Let's find which of 12 iron-doped crystals reaches a change in volume per atom of 0.8 %, within 0.1 %. The change in volume per atom of each candidate comes from PET-OMat-S in UPET 0.3.1, one at a time.

We can start from what earlier calculations tell us, namely the distance to the site's neighbours of each candidate:

```
candidate  crystal structure                      defect  mean distance to neighbours (Å)
ZnGaTlO4                 R3m  Fe-doped, cell of 28 atoms                             1.99
MgZn3O4                 Amm2  Fe-doped, cell of 32 atoms                             2.05
Mg2SiGeO6                 R3  Fe-doped, cell of 40 atoms                             1.99
Co3NiSi8                Fmmm  Fe-doped, cell of 24 atoms                             2.31
MnGaCo2              Heusler  Fe-doped, cell of 32 atoms                             2.46
Mn2AlB2                 Cmmm  Fe-doped, cell of 25 atoms                             2.14
CeIr2            cubic Laves  Fe-doped, cell of 24 atoms                             2.60
SiSn6O8                F-43m  Fe-doped, cell of 60 atoms                             1.89
HfO2                P4_2/nmc  Fe-doped, cell of 48 atoms                             1.93
Au                       fcc  Fe-doped, cell of 27 atoms                             2.89
Pd                       fcc  Fe-doped, cell of 27 atoms                             2.74
TiVCN                    R3m  Fe-doped, cell of 28 atoms                             2.15
```

For iron-doped crystals, the distance to the site's neighbours and the change in volume per atom have mostly moved in opposite directions in earlier results: a larger distance to the site's neighbours, a smaller change in volume per atom. That tells us where to look next. Let's begin with Fe-doped Pd. Its change in volume per atom is −0.8 %. The result is below the target, so we pick a crystal with a smaller distance to the site's neighbours, namely Fe-doped MgZn3O4 at 2.05 Å, and get 0.4 %. Too low. We go to a smaller distance to the site's neighbours and take Fe-doped SiSn6O8, whose distance to the site's neighbours is 1.89 Å. That gives 1.6 %. Since that's too high, we look for a larger distance to the site's neighbours. For Fe-doped Mg2SiGeO6 the distance to the site's neighbours is 1.99 Å, and the result is 0.8 %. That meets the target of 0.8 % within the tolerance, so this crystal is the answer. The search took four runs.